The search covers 17 crystals that contain silicon and looks for a minimum direct gap of 3.4 eV ± 0.2 eV. Each candidate gets its own optB88-vdW calculation in VASP. These calculations use structures relaxed earlier with PBEsol. Already known for each candidate is the mean atomic mass, listed here:

\begin{tabular}{lrr}
\hline
candidate & structure & mean atomic mass (u) \\
\hline
Si2GeO6 & C2 & 25.0 \\
Si14GeSn & P-42m & 36.5 \\
SiGe5 & P3m1 & 65.2 \\
Si14GeC & P-42m & 29.9 \\
Si3N4 & P6\_3/m & 20.0 \\
Si5Ge & C2/m & 35.5 \\
Zn4SiGeO8 & I-4 & 35.0 \\
ZrSiO4 & P-3m1 & 30.6 \\
TiSiO4 & C2 & 23.3 \\
ScInSi2O7 & C2 & 29.8 \\
Ti3SiO8 & C2/m & 25.0 \\
Lu2Si2O7 & C2/m & 47.1 \\
SiCO4 & C222\_1 & 17.3 \\
Si5Ge7 & Cm & 54.1 \\
In2SiGeO7 & Cm & 40.2 \\
Zr3Si3N8 & P-6 & 33.6 \\
TiSiC2 & R3m & 25.0 \\
\hline
\end{tabular}

Earlier results on crystals that contain silicon guide the selection. Where the mean atomic mass is higher, the minimum direct gap is mostly smaller.

1. We start with TiSiC2. Its minimum direct gap comes out as 1.4 eV.
2. The result stays under the target. The next candidate, SiCO4, has a lower mean atomic mass (17.3 u) and gives 6.5 eV.
3. By a straight line through the last two results, the target lies near a mean atomic mass of 22.0 u. Closest among those left is TiSiO4 with 23.3 u, and it gives 3.5 eV.

The value falls within the tolerance, which makes this the crystal the search looks for.